## Finding a target formation energy among crystals of space group I4mm

We search among 11 crystals of space group I4mm for one whose formation energy equals −2.681 eV/atom to within 0.100 eV/atom. Each candidate is calculated in turn, using PBE in VASP.

From earlier calculations, we know the mean nearest-neighbour distance of each candidate. The values are collected in the table below.

| candidate | mean nearest-neighbour distance (Å) |
|---|---|
| Hg5Te2SeS2 | 2.7992 |
| SrTi2PbO6 | 2.0279 |
| Ca3TaBiO7 | 2.1089 |
| La3BiCl4O4 | 2.6177 |
| BaSrTi2O6 | 2.0810 |
| VW4Si9Ge | 2.5886 |
| KLaWO4 | 2.1243 |
| Ga4Bi3Sb | 2.9092 |
| TaSbO5 | 1.9145 |
| Al2NiIrRu | 2.4841 |
| Ba2Pd4SbAsP2 | 2.6814 |

For crystals of space group I4mm, earlier results suggest that the mean nearest-neighbour distance and the formation energy tend to rise together: a larger mean nearest-neighbour distance mostly comes with a higher formation energy. This guides the choice of candidates. Taking Ca3TaBiO7 first, we obtain −2.365 eV/atom. Being above the target, the result points toward a smaller mean nearest-neighbour distance, so we calculate SrTi2PbO6 (2.0279 Å) and find −2.742 eV/atom. This crystal is therefore the one the search was looking for.